We have 13 crystals that contain magnesium. We look for one with a band gap of 3.162 eV, within 0.100 eV. Each candidate is calculated separately with rVV10, using Quantum ESPRESSO. Before these calculations, the structures had been relaxed with PBEsol. The mean atomic mass is known in advance for each crystal. Here are the values.

| candidate | structure | mean atomic mass (u) |
|---|---|---|
| Mg2PI | R3m | 51.62 |
| MgCN2 | R-3m | 16.08 |
| MgS | wurtzite | 28.18 |
| MgS | zinc blende | 28.18 |
| MgC2 | I4/mmm | 16.11 |
| MgS | rock salt | 28.18 |
| MgCd2C3N6 | C2/m | 30.77 |
| Mg2CdC3N6 | C2/m | 23.42 |
| MgZnPI | Pm | 61.89 |
| MgSe | wurtzite | 51.64 |
| MgZn2CdSe4 | P3m1 | 72.92 |
| Mg3Zn6Cd3Se8S4 | Cm | 65.10 |
| Mg3ReH7 | P6_3/mmc | 24.20 |

Among crystals that contain magnesium, a higher mean atomic mass mostly goes with a smaller band gap. This is known from earlier results, and it guides our choice.

For MgZnPI, the first candidate, we get 0.704 eV.

The value falls short of the target. Next is MgC2, with a lower mean atomic mass, namely 16.11 u. The calculation gives 1.561 eV.

This is too low. So we pick a crystal with a lower mean atomic mass: MgCN2, with 16.08 u. It gives 3.645 eV.

After three runs, the search ends without a match for 3.162 eV. The mean atomic mass we need lies between 16.08 u and 16.11 u. This follows from the results and the rule that guided the search. No untried candidate lies in that window. The closest value we found was 3.645 eV, for MgCN2.